We look for the pressure at which SiO2 (rutile) has a lattice parameter a of 4.2280 Å, within 0.0020 Å, and run PBE calculations in ABINIT to find it. Runs exist only at the following settings: 0, 2.5, 5 and 7.5 GPa.

The search begins at 2.5 GPa, which gives 4.2129 Å. The current value is too low, and pressure usually shortens the lattice parameters. The search therefore continues with 0 GPa, where it finds 4.2292 Å. This lies within the tolerance, so the search stops.